**The pressure required for a chosen band gap in Al6Sb2As3P (P3m1)**

The problem is to find the pressure at which the band gap of Al6Sb2As3P (P3m1) reaches 0.53 eV, within 0.01 eV. Calculations with PBE in Quantum ESPRESSO are used to answer it. Runs may be carried out at 0, 2, 4 and 6 GPa, and at no other settings.

The calculation at 0 GPa, our starting point, gives 0.37 eV. The first run was placed at one end of the range of settings, and its result came out too low. Only settings on one side are left to try, so the search moves to 2 GPa, which gives 0.45 eV.

From a linear estimate based on the last two runs, the target should be reached at about 4.0 GPa. The run at 4 GPa, the nearest possible setting, gives 0.51 eV. The change was in the right sense but too small. The next run is therefore made further on, at 6 GPa, and gives 0.53 eV. The result therefore meets the target within the tolerance. In total, four runs were needed.